V3Ni (Pm-3n): bulk modulus controlled by share of V replaced by Nb

At which share of V replaced by Nb does V3Ni (Pm-3n) attain a bulk modulus of 192.3 GPa, to within 0.3 GPa? This was determined from r2SCAN calculations performed with the unnamed plane-wave code. Calculations are available only at the following settings: 0, 16.7, 66.7, 83.3 and 100 %.

At 83.3 %, the calculation gives 193.0 GPa.

As the result lies above the target and a single run does not indicate which way to proceed, we tried 16.7 %, which gives 208.2 GPa.

The previous change moved the value away from the target. A run on the opposite side, at 100 %, yields 191.4 GPa.

Between the neighbouring settings 83.3 % and 100 %, the computed values enclose the target of 192.3 GPa, yet both lie outside the tolerance. The best available result is therefore that of 83.3 %, 193.0 GPa. On linear interpolation, the target would be reached at approximately 91 %.